The question was which of 12 crystals that contain lithium has an effective electron mass of 0.326 mₑ, within 0.010 mₑ. The effective electron mass had to be calculated with r2SCAN+D3(BJ) in GPAW for one candidate at a time. For the structures themselves, I relied on an earlier relaxation with PBEsol. The following table gives the band gap of the candidates, taken from earlier calculations.

```
candidate	band gap (eV)
LiZnAlF6 (P312)	6.592
Li2Te (antifluorite)	2.897
Li2ZnSnS4 (I-42m)	2.288
Li2CO3 (C2/m)	5.167
LiGa2AgTe4 (I-4)	1.523
Li2S (antifluorite)	3.859
Li2CuBr3 (P-3m1)	2.689
LiGaTe2 (I-42d)	2.044
LiAlTe2 (I-42d)	2.715
Li2AlGaTe4 (I-4)	2.017
Li2TeO4 (Cmcm)	2.715
LiAlO2 (R-3m)	7.395
```

Earlier results for crystals that contain lithium show that those with a larger band gap mostly have a larger effective electron mass. I used this to guide the choice of candidates.

I began with LiAlTe2, whose effective electron mass came out as 0.379 mₑ.

As the value was too high, I moved to Li2ZnSnS4, whose band gap of 2.288 eV is smaller. It gave 0.290 mₑ.

A straight line through the last two results puts the target at a band gap of about 2.461 eV. Of the candidates left, Li2CuBr3 comes nearest, at 2.689 eV, and it gave 0.326 mₑ.

This crystal is therefore the one sought, found after three runs.